The pressure at which the basal-plane lattice thermal conductivity at 300 K of SiO2 (rutile) equals 77.26 W/(m K) within 1.00 W/(m K) is sought. Calculations are carried out with PBEsol in VASP. No setting other than 0, 2.5, 5 and 7.5 GPa can be used in a run.

Starting at 0 GPa, the first result is 64.79 W/(m K). Because the first run was placed at the end of the available range and its value was too low, the search is restricted to the settings on one side. The next run uses 2.5 GPa, and 71.29 W/(m K) is obtained. The last two runs are joined by a straight line, which meets the target at roughly 4.8 GPa. A run at 5 GPa, the nearest available setting, yields 77.75 W/(m K). The target is thereby met within the tolerance, so no further runs are made.

The table below lists each run described above, in the order of execution.

```
pressure (GPa)  basal-plane lattice thermal conductivity at 300 K (W/(m K))
0                                                                     64.79
2.5                                                                   71.29
5                                                                     77.75
```